# Target electron affinity: a search over films that contain oxygen

The aim is to find, among 12 films that contain oxygen, one with an electron affinity of 5.1 eV ± 0.1 eV. Candidates are calculated one by one with PBEsol in GPAW. The geometries used here come from a prior HSE06 relaxation.

The following table gives the band gap of every candidate. The values come from earlier calculations.

\begin{tabular}{lrrr}
\hline
candidate & crystal structure & film & band gap (eV) \\
\hline
HfGeO4(101) & I4\_1/a & 13.2 Å & 3.4 \\
ZrGe2O6(10-11) & P-31m & 12.4 Å & 3.0 \\
TaGaO4(010) & P2/c & 16.7 Å & 3.1 \\
Li2O(311) & antifluorite & 9.7 Å & 2.9 \\
BeO(101) & P4\_2/mnm & 11.6 Å & 6.1 \\
ScVO4(101) & I4\_1/a & 13.2 Å & 2.6 \\
HfO2(110) & P2\_1/c & 10.8 Å & 3.9 \\
TiO2(101) & I4\_1/amd & 10.5 Å & 2.5 \\
GaHO2(010) & Pnma & 7.4 Å & 2.6 \\
YTaO4(110) & C2/c & 9.5 Å & 3.7 \\
TeO2(100) & P4\_12\_12 & 7.3 Å & 3.0 \\
NbAlO4(010) & P2\_12\_12 & 9.9 Å & 2.2 \\
\hline
\end{tabular}

Among films that contain oxygen, earlier results link a larger band gap to a smaller electron affinity in most cases. We use this to choose.

First candidate: YTaO4(110). Result: 1.7 eV. The value is below the target, so we pick a smaller band gap. TiO2(101) has 2.5 eV and gives 5.1 eV. This crystal matches the target. No further candidates are needed.